Screening crystals of space group Fm-3m that contain chlorine for a target minimum direct gap

I am looking for a crystal among 10 crystals of space group Fm-3m that contain chlorine whose minimum direct gap is 2.365 eV, give or take 0.100 eV. Each candidate is calculated separately with vdW-DF-cx in SIESTA 5.4.2.

I collected the volume per atom of the candidates from earlier calculations in the following table.

\begin{tabular}{lr}
\hline
candidate & volume per atom (Å³) \\
\hline
Cs2AgAsCl6 & 28.055 \\
Cs2LiLaCl6 & 30.136 \\
Rb2TiCl6 & 26.769 \\
Cs2SnCl6 & 31.031 \\
K3LaCl6 & 36.769 \\
Cs2AgBiCl6 & 31.257 \\
Cs2AgSbCl6 & 30.359 \\
Rb2SeCl6 & 27.680 \\
Cs2InAgCl6 & 28.751 \\
Rb2TeCl6 & 29.816 \\
\hline
\end{tabular}

For crystals of space group Fm-3m that contain chlorine, earlier results link a larger volume per atom to a larger minimum direct gap in most cases. That guided which candidate I took.

For Rb2TiCl6, the first candidate, I get 2.107 eV.

Below the target, so next comes Rb2SeCl6, whose volume per atom is larger at 27.680 Å³. It gives 2.395 eV.

That is within tolerance of the target, so this is the crystal the search was for.